The minimum direct gap of crystals that contain gallium: selecting a candidate with a desired value

The aim here is to identify, among 10 crystals that contain gallium, a crystal whose minimum direct gap equals 0.942 eV within 0.060 eV. Candidates are calculated one after another with PW91 in GPAW. These calculations start from structures that had already been relaxed with PBE. The table below gives the mean atomic mass of every candidate, which is known in advance.

```
candidate    structure  mean atomic mass (u)
Al2Ga4Sb3P3      P-4m2                 65.92
YGa4InN6            Cm                 47.22
GaAlN2              Cm                 31.18
GaAlSb2            R3m                 85.06
GaInAsP         Pmc2_1                 72.61
GaB2As3           Imm2                 52.68
GaAgO2        P6_3/mmc                 52.40
Ga2AsP           P-4m2                 61.34
Ga6AsP5           P3m1                 54.01
Sc2AlGaN4           Cm                 30.33
```

In earlier results for crystals that contain gallium, the mean atomic mass and the minimum direct gap mostly move in opposite directions, those with a higher mean atomic mass having a smaller minimum direct gap. This serves as a guide to the choice.

The search begins with Ga2AsP, whose minimum direct gap is calculated to be 0.790 eV. The result lies below the target. A candidate with a lower mean atomic mass is therefore selected, namely Ga6AsP5, at 54.01 u, and its calculation yields 0.956 eV. With this value, the crystal meets the target of 0.942 eV and the search is complete after two runs.